We want to find the biaxial strain in the (001) plane at which KTaO3 (cubic perovskite) has a volume per atom of 13.112 Å³, to within 0.040 Å³. The calculations are done with LAK in VASP 6.6.1. The runs can only be carried out at the following settings: -2, -1, 0, +1 and +2 %.

The starting point is 0 %, with a result of 12.919 Å³. Known from physics: stretching a crystal usually gives it more volume. With the current value too low, the search moves to +1 % and obtains 13.129 Å³. Since this value is within the tolerance, we stop here, after two runs.